Screening crystals that contain vanadium by elastic constant C44

We want to find, among 11 crystals that contain vanadium, one with an elastic constant C44 of 83 GPa give or take 5 GPa. Each candidate is calculated in turn using UPET 0.3.1 with PET-OMAD-S.

Each candidate's formation energy is known from previous calculations and is listed below.

| candidate | structure | formation energy (eV/atom) |
|---|---|---|
| Ti3VWC5 | R3m | −0.67 |
| Ti3VC2N2 | R-3m | −1.38 |
| V3Si | Pm-3n | −0.52 |
| V3Pt | Pm-3n | −0.45 |
| TaVN | P4/nmm | −1.02 |
| VPt | P4/mmm | −0.58 |
| Mg2VGaP4 | I-4 | −0.28 |
| V4InC3 | P6_3/mmc | −0.52 |
| TiTaV2Ge2 | P4mm | −0.54 |
| ZrV2N3 | P-3m1 | −1.38 |
| V2C | CdI2 type | −0.56 |

The search draws on a trend seen in earlier results for crystals that contain vanadium: a higher formation energy mostly comes with a lower elastic constant C44.

For VPt, the first candidate, we get 173 GPa. Too high, so we pick a candidate with a higher formation energy. Mg2VGaP4 has −0.28 eV/atom and gives 18 GPa. A straight line through the last two results puts the target at a formation energy of about −0.41 eV/atom. Of the candidates left, V3Pt comes nearest with −0.45 eV/atom, and it gives 86 GPa. This crystal meets the target within the tolerance. The search took three runs in total.